# Searching among crystals of four elements for a given transverse speed of sound

I wanted to find out which of 14 crystals of four elements had a transverse speed of sound of 1.5 km/s, within 0.1 km/s. The candidates were calculated one at a time with SevenNet-0+D3(BJ) in SevenNet.

From earlier calculations, the mean nearest-neighbour distance of every candidate was already known. These values are listed below.

| candidate | mean nearest-neighbour distance (Å) |
|---|---|
| AlGaIn2Sb4 (R3m) | 2.721 |
| Sc2Sb2Te5Se (R3m) | 2.896 |
| Ti2Si3SnO12 (P1) | 1.688 |
| Lu2AlGaO6 (R3) | 1.995 |
| Mg2SiSnO6 (R3) | 1.889 |
| Sc2TiSiO7 (Cm) | 1.783 |
| SiSnPb2O8 (Cmm2) | 1.939 |
| NaZr2BiO6 (P4/mmm) | 2.226 |
| Cd4SiSnO8 (F-43m) | 1.956 |
| AlInCu2O4 (P2/m) | 1.898 |
| Si6GeSnO16 (C2/m) | 1.797 |
| Y6ScInN8 (R-3m) | 2.388 |
| MnZnCd2Te4 (Cm) | 2.697 |
| Sr2SnPbO6 (C2/m) | 2.174 |

Earlier results showed a trend for crystals of four elements: those with a larger mean nearest-neighbour distance mostly had a lower transverse speed of sound. This guided which candidate was tried.

The first calculation was for Si6GeSnO16, and the result was 5.7 km/s.

Since the result was above the target, I moved to a larger mean nearest-neighbour distance and took Sc2Sb2Te5Se (2.896 Å). This gave 1.5 km/s.

Since this was close enough to 1.5 km/s, this crystal was the one looked for and the search ended after two runs.